I want the shear strain between [001] and [100] at which Ti3Co2Cu (P4/mmm) has a mean nearest-neighbour distance of 2.555 Å, to within 0.001 Å. The runs are r2SCAN calculations in the unnamed plane-wave code. The settings available to me are 0, +0.75, +1.5 and +2.25 %, and no others.

The first setting I try is +1.5 %. Result: 2.557 Å.

Too high, and the direction is unknown after one run. Second run at +2.25 %: 2.550 Å. I end the search without a match. 2.555 Å lies between the results for +1.5 % and +2.25 %, which are neighbours, yet both miss by more than the tolerance. +1.5 % comes nearest with 2.557 Å. Interpolating linearly between them, I would expect 2.555 Å at about +1.71 %.